The biaxial strain in the (0001) plane at which the strain normal to the plane of CdCN2 (R-3m) reaches 0.48 %, within 0.06 %, is determined from calculations with PET-MAD-S 1.6 in UPET 0.3.1. Runs can be carried out at -1, -0.5, +0.5 and +1 % and at no other settings.

The search is started at +1 %, which yields -0.61 %. Because a crystal that is stretched in a plane usually gets thinner across it, and the current value is too low, the search was moved to -0.5 %. There, 0.31 % was obtained. Assuming a linear dependence between the last two points, the target would be reached at about -0.78 %. At -1 %, the nearest setting available, 0.63 % is obtained. The results for -1 % and -0.5 %, two adjacent settings, lie on either side of 0.48 %, and both lie outside the tolerance. -1 % gives the closest value, 0.63 %. A linear estimate between the two results places the target at about -0.77 %.